Sought is the crystal among 8 films with (001) faces with an electron affinity of 2.3 eV, within 0.1 eV. The electron affinity is calculated one candidate at a time with RPBE in GPAW. Prior to these calculations, the structures had been relaxed with PBE. The band gap of each candidate is known from earlier calculations and is listed below.

```
candidate      crystal structure                    film  band gap (eV)
SiGeN2O(001)                P2_1                   9.7 Å           2.59
Li2CO3(001)                 C2/c                   5.8 Å           4.78
HfTiO4(001)                 P2/c                  10.2 Å           2.27
MgTi2O5(001)                Cmcm                  15.2 Å           2.05
HfO2(001)                      –  8 Å, Hf at the surface           3.15
ZrSiO4(001)               I4_1/a                   5.3 Å           3.88
Hf3W2O10(001)                  –   8 Å, W at the surface           0.44
CdSb4(001)                P2_1/c                   4.5 Å           0.54
```

The choice is guided by a trend seen in earlier results for films with (001) faces: as the band gap rises, the electron affinity mostly falls. First, MgTi2O5(001) is calculated. Its electron affinity is 4.0 eV. Since the value is too high, ZrSiO4(001) is calculated next for its larger band gap of 3.88 eV. The result is 3.3 eV. The result is too high. Li2CO3(001), whose band gap is larger at 4.78 eV, follows and gives 1.0 eV. The search is recorded as unsuccessful after three runs. The band gap of the wanted crystal should lie between 3.88 eV and 4.78 eV, as inferred from the results and the rule that guided the search. Among the untried candidates, none has a band gap in that range. Of the computed crystals, ZrSiO4(001) came closest, at 3.3 eV.